### Which share of S replaced by Se gives the wanted density of states near the Fermi level for ZnS (rock salt)

I looked for the share of S replaced by Se at which ZnS (rock salt) has a density of states near the Fermi level of 0.374 states/eV per atom, within 0.004 states/eV per atom. The runs used rev-vdW-DF2 in VASP. Before these runs, the structures were relaxed with a different method, r2SCAN. The calculations can only be done at 0, 16.7, 50, 83.3 and 100 %, so those are the values to pick from.

At 16.7 %, the result was 0.296 states/eV per atom. That was below the target, and one run can't show the direction. A second run at 50 % gave 0.322 states/eV per atom. That went the right way, but not far enough. Next was 100 %, further on. It gave 0.375 states/eV per atom. This lies within the tolerance of the target. The search took three runs.